Which of these 8 crystals that contain selenium has a maximum zone-centre phonon frequency without LO shift of 251.98 cm⁻¹, within 6.00 cm⁻¹? We calculate the maximum zone-centre phonon frequency without LO shift for one candidate at a time, using MACE-MPA-0+D3(BJ) in MACE.

Before we start, it helps to look at the mean nearest-neighbour distance of each candidate. These values come from earlier calculations:

| candidate | structure | mean nearest-neighbour distance (Å) |
|---|---|---|
| TiSnSeS3 | P3m1 | 2.518 |
| InSbTe2Se | R3m | 2.925 |
| InSbTeSe2 | R3m | 2.852 |
| Y4As2Se3 | P-6m2 | 2.816 |
| Bi2Sb2Te4SeS | Cm | 2.956 |
| KGdTeSe | R3m | 3.058 |
| Mg5Zn3Se8 | R3m | 2.674 |
| TiPtSe2S2 | P2/m | 2.446 |

For crystals that contain selenium, a larger mean nearest-neighbour distance mostly goes with a lower maximum zone-centre phonon frequency without LO shift, as earlier results show. That helps us decide which candidate to try.

1. First we calculate InSbTeSe2 and get a maximum zone-centre phonon frequency without LO shift of 196.15 cm⁻¹.
2. We are below the target, which points to a smaller mean nearest-neighbour distance. The next candidate is Mg5Zn3Se8, with a mean nearest-neighbour distance of 2.674 Å, and it gives 342.52 cm⁻¹.
3. With a straight line through the last two results, the target should be at a mean nearest-neighbour distance of about 2.784 Å. Nearest to that among the rest is Y4As2Se3, at 2.816 Å, which gives 229.10 cm⁻¹.

Here the search comes to an end without a hit. To see why, look at the range: based on what we have computed and the rule behind the search, the mean nearest-neighbour distance should sit between 2.674 Å and 2.816 Å. Every candidate still left lies outside it. Of the crystals we did compute, Y4As2Se3 came closest, with 229.10 cm⁻¹.